The mean nearest-neighbour distance of Sr4In2PN (Amm2) should come to 2.833 Å, within 0.002 Å. The question is which strain along [100] under uniaxial stress achieves this, and PBE calculations in the unnamed code settle it. The calculations could be run only at -2, -1, 0, +1 and +2 %.

We start at +1 %. The result is 2.866 Å. The result is too high. Basic physics says that stretching a crystal usually moves its atoms apart. This makes -1 % the sensible next setting. It returns 2.845 Å. The last two runs define a straight line. It hits the target at roughly -2.1 %. At -2 %, the nearest setting, the value is 2.834 Å. This meets the target closely enough, and the search ends.